# Finding the right share of O replaced by F for the lattice parameter a of ZrO2 (I4_1/amd)

You wanted to know what share of O replaced by F brings the lattice parameter a of ZrO2 (I4_1/amd) to 4.1382 Å, give or take 0.0070 Å. I ran PBEsol calculations in the unnamed code to find out. I should mention that I'm limited to 0, 5, 12.5 and 25 %, and runs at any other setting aren't possible.

To begin with I did a run at 12.5 % and got 4.0758 Å.

Since the result is below the target and one run says nothing about the direction, I ran a second calculation at 5 %, which came to 4.0300 Å.

Drawing a straight line through the last two results gives about 22.7 % for the target. The closest setting I could use was 25 %, and there the result was 4.1341 Å.

That falls within the tolerance, so no further runs were needed.